Screening films with (100) faces that contain selenium for a given ionisation energy

Among 10 films with (100) faces that contain selenium, a crystal with an ionisation energy of 5.01 eV is sought, with a tolerance of 0.03 eV. Each candidate is calculated in turn, using HSE06 in the unnamed code.

For each candidate, the mean nearest-neighbour distance is available from earlier calculations. The table that follows gives these values.

| candidate | crystal structure | film | mean nearest-neighbour distance (Å) |
|---|---|---|---|
| Mg2ZnCdSe4(100) | I-42m | 11.8 Å | 2.4460 |
| Mg2CdSeS2(100) | Cmc2_1 | 6.2 Å | 2.4198 |
| Ag3PSe4(100) | Pmn2_1 | 11.8 Å | 2.3629 |
| ZnHgSe2(100) | Pna2_1 | 14.3 Å | 2.4818 |
| Ba2HfSe4(100) | I4/mmm | 10.2 Å | 2.7671 |
| Cd4HgTe4Se(100) | Imm2 | 4.5 Å | 2.6960 |
| Mg2ZnSe2S(100) | Cmc2_1 | 6.2 Å | 2.4477 |
| CdHg2Se2S(100) | Cmc2_1 | 19.2 Å | 2.5841 |
| Cd3Hg2SeS4(100) | I-4m2 | 8.3 Å | 2.4988 |
| Zn3Hg2Se5(100) | Imm2 | 8.2 Å | 2.4578 |

For films with (100) faces that contain selenium, earlier results link mean nearest-neighbour distance and ionisation energy. Those with a larger mean nearest-neighbour distance mostly have a lower ionisation energy. This relation guides the choice. Beginning with Ag3PSe4(100), the calculated ionisation energy is 5.95 eV. Since the result lies above the target, a crystal with a larger mean nearest-neighbour distance is taken next: CdHg2Se2S(100), at 2.5841 Å, which gives 6.07 eV. The result for CdHg2Se2S(100) moved away from the target, against the rule of thumb. The mean nearest-neighbour distance is therefore not all that counts. Since the result is too high, Ba2HfSe4(100) is chosen next for its larger mean nearest-neighbour distance of 2.7671 Å. It yields 5.00 eV. This value is within the tolerance. The search thus ends after three runs with this crystal.